**Identifying a crystal with a specified density among crystals of space group P4mm**

We looked for a density of 9.16 g/cm³, within 0.30 g/cm³, among 10 crystals of space group P4mm. One candidate at a time was calculated with PBEsol in SIESTA. The following table lists the mean atomic mass, which is known for every candidate.

```
candidate,mean atomic mass (u)
SrTiO3,36.7
MnInCdCu,86.4
NbAlRhRu,81.0
BaTiO3,46.6
La2SnPbO2,106.0
TaAlCuAg,94.8
AlAg2Pt2As,118.0
CaTiO3,27.2
KTi2PC,35.6
TiAlCoPt,82.2
```

For crystals of space group P4mm, earlier results indicate that the density is mostly higher where the mean atomic mass is higher. The choice of candidates follows this trend. The first calculation, for BaTiO3, gave 6.09 g/cm³. Since the value was below the target, we chose a crystal with a higher mean atomic mass. The choice was NbAlRhRu, at 81.0 u, which gave 9.31 g/cm³. It is therefore the crystal that was looked for. The search required two runs.